**Finding the share of In replaced by Sc that gives In2O3 (Pbcn) the wanted lattice parameter a**

For In2O3 (Pbcn), I'm looking for the share of In replaced by Sc that gives a lattice parameter a of 7.97 Å ± 0.01 Å, using PBE in VASP. For this check, the available settings are 0, 25, 50, 75 and 100 %, so the answer has to come from one of those.

First run at 75 %: 7.89 Å. Below target. To see which way to go, the next run is at 50 %, with 7.97 Å. Good enough. The search ends here, after two runs in total.